At which pressure does the volume per atom of Ta2NbVC3 (R3m) reach 11.387 Å³, within 0.030 Å³? Calculations with PBEsol in VASP answer this. Runs could be performed at 0, 5, 10 and 15 GPa and at no other settings.

Starting at 0 GPa, the value obtained is 11.585 Å³. Here the value was too high, and pressure lowers the volume per atom. The next setting chosen on that basis was 5 GPa, giving 11.380 Å³. That result is within the tolerance, and no further runs were needed. An interpolation between the runs puts exactly 11.387 Å³ at about 4.83 GPa.